# CdTe (zinc blende): minimum direct gap controlled by biaxial strain in the (111) plane

For CdTe (zinc blende), the biaxial strain in the (111) plane is sought at which the minimum direct gap comes to 0.552 eV (within 0.010 eV). The runs use PBEsol in VASP. The accessible settings are limited to 0, +1, +2 and +3 %.

The first run, at 0 %, gives 0.645 eV. With the first run at the edge of the range already too high, the remaining candidates all lie on one side. The next is +1 %, with 0.552 eV. This matches the target of 0.552 eV within the tolerance, so the search ends after two runs.